Calculations with PBE0@PBE in GPAW are used to find the biaxial strain in the (010) plane at which the minimum direct gap of SnSiO4 (Cmmm) comes to 4.582 eV, within 0.040 eV. Relaxation of the crystal structures was carried out earlier with PBEsol. Only the settings -1.5, -0.75, 0, +0.75 and +1.5 % are available for the runs.

A first run was made at 0 %, giving 4.759 eV.
The result is too high. Since one run does not show which way to go, a second run was made at -1.5 %, giving 5.171 eV.
According to a straight line through the last two points, the target lies at about +0.64 %. A run at the nearest setting, +0.75 %, yielded 4.555 eV.
This meets the target of 4.582 eV: at +0.75 %, 4.555 eV was obtained, after three runs in all.